### Screening crystals that contain indium by minimum direct gap

Which of 8 crystals that contain indium has a minimum direct gap of 0.402 eV, within 0.060 eV? Candidates are calculated one by one with PBE+D3(BJ)-ATM in the unnamed code.

Earlier calculations supply mean nearest-neighbour distance for all candidates, listed below.

```
candidate,structure,mean nearest-neighbour distance (Å)
GaInSeS,P3m1,2.51
Y2InN3,P-3m1,2.39
Al2GaInN4,P-6m2,2.00
AlGaIn2O6,P-6m2,1.97
Sc3InN4,P-6m2,2.14
ScInN2,P4/mmm,2.28
AlGaIn2S6,P-6m2,2.44
In2SeS,P-3m1,2.60
```

For crystals that contain indium, a larger mean nearest-neighbour distance has mostly gone with a smaller minimum direct gap in earlier results. That trend steers the selection.

Al2GaInN4 is run first and gives 1.701 eV. Result too high. Next candidate AlGaIn2S6, mean nearest-neighbour distance 2.44 Å, larger than before. Result 0.380 eV. Target met. This crystal ends the search after two runs.